## Finding the thickness of a film with (100) faces at which AlAgHg2S4 (I-42m) reaches a target mean nearest-neighbour distance

At which thickness of a film with (100) faces does the mean nearest-neighbour distance of AlAgHg2S4 (I-42m) come to 2.336 Å, within 0.002 Å? This was determined from r2SCAN calculations in the unnamed plane-wave code. Within this study, runs can be made at 5.8, 8.6, 11.5 and 14.4 Å and at no other setting.

At 5.8 Å, the initial calculation yields 2.305 Å. 8.6 Å was tried next, because the first run, made at the end of the range of settings, gave a value that was too low and left candidates on one side only. It gave 2.318 Å.

That step was correct in direction but too short. At 11.5 Å, further on, the result is 2.329 Å. Moving further in the same direction, to 14.4 Å, yields 2.337 Å. Since this result is within the tolerance, no further runs were needed. In total, the search took four runs.